## Search among crystals that contain lead for a set degree of spin polarisation near the Fermi level

Using the unnamed code with r2SCAN, we calculate the degree of spin polarisation near the Fermi level of 9 crystals that contain lead one by one until one comes to 23 %, within 2 %. Before these calculations, all structures were relaxed with a different method, PBEsol.

We start from the mean atomic mass of each candidate, already available and shown below.

| candidate | mean atomic mass (u) |
|---|---|
| Ru2SnPbO6 (P4/mmm) | 62 |
| Y2MnCoPb2 (P-4m2) | 118 |
| Y2MnFePb2 (P-4m2) | 117 |
| NbRu2PbO6 (P4/mmm) | 60 |
| Y2MnNiPb2 (P-4m2) | 118 |
| Sr2Mn2ZnPb3 (I4mm) | 122 |
| VPb2SbO6 (P4/mmm) | 68 |
| ZrRu2PbO6 (P4/mmm) | 60 |
| Y2MnIrPb2 (P-4m2) | 140 |

Among crystals that contain lead, a higher mean atomic mass has mostly gone with a lower degree of spin polarisation near the Fermi level in earlier results, and the search uses this as a guide.

The first candidate is Ru2SnPbO6, and its degree of spin polarisation near the Fermi level comes out as 31 %. To bring the value down, the next candidate has a higher mean atomic mass. This is VPb2SbO6 at 68 u, giving 84 %. Contrary to the rule of thumb, the result for VPb2SbO6 is further from the target. So the mean atomic mass does not fully determine the outcome. The search goes on. Since the value is above the target, we turn to Sr2Mn2ZnPb3, with a higher mean atomic mass of 122 u. It returns 22 %. The result is close enough to 23 %, and this crystal completes the search.